Calculations with PBE+D3(BJ) in VASP show at which biaxial strain in the (0001) plane the in-plane stress of VMoSe2S2 (P-6m2) comes to -2.415 GPa, within 0.400 GPa. We can compute results at -1.5, -0.75, +0.75 and +1.5 %, and at no other setting.

At +0.75 %, the first run yields 1.649 GPa. A value that is too high calls for a change of setting. Since more stretching needs more tensile stress, the change went toward -1.5 %. This gave -3.507 GPa.

A linear estimate from the last two runs points to about -1.02 %. We run the closest setting, -0.75 %, and get -1.728 GPa. The search ends without a match. The settings -1.5 % and -0.75 % are neighbours, and the target of -2.415 GPa lies between their results. Neither result is within the tolerance. The closest is -0.75 %, with -1.728 GPa. A straight line between the two results reaches the target at about -1.04 %.

The runs are collected below in the order in which they were done.

```
strain (%)  in-plane stress (GPa)
0.75                        1.649
-1.5                       -3.507
-0.75                      -1.728
```